# Adjustment of pressure to meet a lattice parameter a specification for YNi2B2C (I4/mmm)

This memo reports a search for the pressure at which YNi2B2C (I4/mmm) has a lattice parameter a of 3.46 Å, to within 0.01 Å. All runs use PBE in Quantum ESPRESSO. Only the following settings can be checked: 0, 5, 10 and 15 GPa.

Starting at 5 GPa yields 3.51 Å. Current result: too high. It is known that pressure usually shortens the lattice parameters. That points to 10 GPa, which gives 3.48 Å.

A straight line through the last two runs reaches the target at about 13.3 GPa. The nearest available setting is 15 GPa, which gives 3.46 Å. The result meets the target (3.46 Å) within tolerance. Search complete.